Sought here is the shear strain between [11-20] and [1-100] that gives FeCo4Ni3 (P3m1) a mean nearest-neighbour distance of 2.4602 Å within 0.0030 Å. The values come from MEAM in LAMMPS. At settings other than 0, +1.8, +3.6 and +5.4 %, no runs can be done.

First run: +5.4 %, giving 2.4397 Å.

Too low: that was the outcome of the first run, made at the end of the available range. With the search now confined to one side, +3.6 % is tried next and gives 2.4591 Å.

The target of 2.4602 Å is met within the tolerance, and the search is complete after two runs.